## Locating a crystal with a specified electron affinity among films that contain barium

Calculations with PBEsol in VASP 6.6.1 were made, one candidate at a time, to find which of 9 films that contain barium reached an electron affinity of 2.19 eV, within 0.05 eV. Before the search, the band gap of every candidate was available from earlier work, and these values were tabulated as follows.

| candidate | crystal structure | film | band gap (eV) |
|---|---|---|---|
| BaCaSn2S4(010) | – | 12 Å, Ca at the surface | 1.726 |
| Ba2ZnO3(001) | C2/c | 18.7 Å | 2.465 |
| Ba2ZrO4(001) | I4/mmm | 6.7 Å | 2.736 |
| BaH2(100) | Pnma | 16.6 Å | 2.500 |
| BaCaH2Cl2(100) | – | 9 Å, Ca at the surface | 3.760 |
| BaCl2(001) | Pnma | 14.0 Å | 5.115 |
| BaTe3(100) | P-42_1m | 4.0 Å | 0.617 |
| BaSrCl4(101) | P4/mmm | 4.1 Å | 4.984 |
| BaGa2As2(010) | P2_1/c | 9.9 Å | 0.677 |

Earlier results for films that contain barium showed that those with a larger band gap mostly had a smaller electron affinity, and this guided the choice of candidates.

First, BaTe3(100) was calculated, with a result of 3.72 eV. The result was too high. A candidate with a larger band gap was therefore chosen, BaCaH2Cl2(100) at 3.760 eV, and it gave 2.16 eV. With this result the crystal being looked for had been found, after two runs.